At which strain along [100] under uniaxial stress does the minimum direct gap of AlGaIn2N4 (Cm) come to 0.472 eV, within 0.006 eV? This is determined from PBEsol calculations carried out in CP2K 2026.2. The set of settings at which runs are possible is limited to -0.75, 0, +0.75 and +1.5 %.

At 0 %, the first calculation yields 0.510 eV. The value exceeds the target. Since one run does not indicate the direction of change, a second calculation is made at +1.5 %. It gives 0.431 eV. Linear estimation from the last two results places the target near +0.72 %. The closest setting available is +0.75 %, where the value is 0.473 eV. With this result inside the tolerance, the search ends.